We look for the pressure that brings the mean nearest-neighbour distance of NaF (rock salt) to 2.191 Å, allowing a deviation of 0.004 Å. The runs are r2SCAN+rVV10 calculations carried out in VASP 6.6.1. Calculations are available only at 0, 3, 6 and 9 GPa, so the answer has to be chosen from among these settings.

The first run, at 0 GPa, gives 2.275 Å. As the value we have is too high, we use the fact that pressure usually brings the atoms closer together to decide where to go next. This points to 6 GPa, for which the calculation gives 2.215 Å. Taking the last two runs as points on a straight line puts the target at roughly 8.4 GPa. Running at 9 GPa, as near to that as the settings allow, gives 2.193 Å. With this result inside the tolerance, the search is finished.